**Tuning the uniaxial stress of GaSb (zinc blende) by strain along [111] under uniaxial stress**

Objective: find the strain along [111] under uniaxial stress at which the uniaxial stress of GaSb (zinc blende) reaches 1.344 GPa within 0.200 GPa. Each run is a PET-OMAD-S calculation in UPET. Runs are available only at the following settings: -3, -1.5, +1.5 and +3 %.

The first run is made at -1.5 % and gives -1.274 GPa. The current result is too low. It is known that more stretching needs more tensile stress. Accordingly, +3 % is chosen next. Result: 2.437 GPa. A straight line through the last two runs reaches the target at about +1.7 %. The nearest available setting is +1.5 %, which gives 1.229 GPa. The result agrees with the target of 1.344 GPa within the tolerance. The search is complete after three runs.